## Selecting among crystals of three elements by band gap

Among 11 crystals of three elements, we look for one with a band gap of 2.1 eV, to within 0.2 eV. Candidates are calculated one after another with GLLB-SC in GPAW. All calculations start from structures that had been relaxed with r2SCAN+D3(BJ).

The table below lists the mean atomic mass of every candidate, known beforehand.

| candidate | mean atomic mass (u) |
|---|---|
| Sn3Se2S4 (P-1) | 71.4 |
| ZnCd2Cl6 (P-3m1) | 55.9 |
| SnSeS (Pc) | 76.6 |
| InPS4 (I222) | 45.7 |
| CdSnO2 (P4mm) | 65.8 |
| Bi3SbS6 (Cm) | 94.1 |
| Mo4Se7S (P3m1) | 80.7 |
| Ga2SeS (P3m1) | 62.6 |
| BeBrCl (Ima2) | 41.5 |
| Mo2SeS3 (P2_1/m) | 61.2 |
| MoSeS (P3m1) | 69.0 |

Earlier results hold a useful trend for crystals of three elements. Their band gaps mostly fall as their mean atomic masses rise, so a higher mean atomic mass points to a smaller band gap, and this guides the choice. First comes MoSeS, whose band gap is 0.6 eV. Below the target: the next choice is Ga2SeS, with a lower mean atomic mass of 62.6 u, giving 2.2 eV. The match is within the tolerance, so the search over crystals is complete.